We searched 13 crystals of the NiAs type for one with a c-axis thermal expansion coefficient at 300 K of 13 ×10⁻⁶/K, within 1 ×10⁻⁶/K. Each candidate was calculated in turn with PBEsol in VASP. The table below lists the shear modulus of each candidate from earlier calculations.

| candidate | shear modulus (GPa) |
|---|---|
| AlRh | 75 |
| CuSn | 39 |
| BaO | 30 |
| NiSb | 57 |
| InAs | 24 |
| RhBi | 48 |
| TiAs | 69 |
| CdSe | 13 |
| CoBi | 60 |
| NiAs | 54 |
| VP | 114 |
| AuSn | 23 |
| CoSb | 76 |

For crystals of the NiAs type, earlier results show that the c-axis thermal expansion coefficient at 300 K is mostly smaller where the shear modulus is higher. The search made use of this.

CuSn was calculated first. It gives 16 ×10⁻⁶/K. The result exceeds the target. NiAs, with its higher shear modulus of 54 GPa, gives 15 ×10⁻⁶/K. A straight line through the last two results points to a shear modulus near 84 GPa. The nearest candidate left is CoSb (76 GPa), and it gives 10 ×10⁻⁶/K. A linear estimate places the target near a shear modulus of 63 GPa. The closest remaining candidate is CoBi, with 60 GPa, which gives 8 ×10⁻⁶/K. For CoBi, the value went the wrong way. The shear modulus alone does not decide the result. To raise the result, we chose NiSb, whose shear modulus is lower (57 GPa). This gives 13 ×10⁻⁶/K. This crystal meets the target of 13 ×10⁻⁶/K, and the search ends.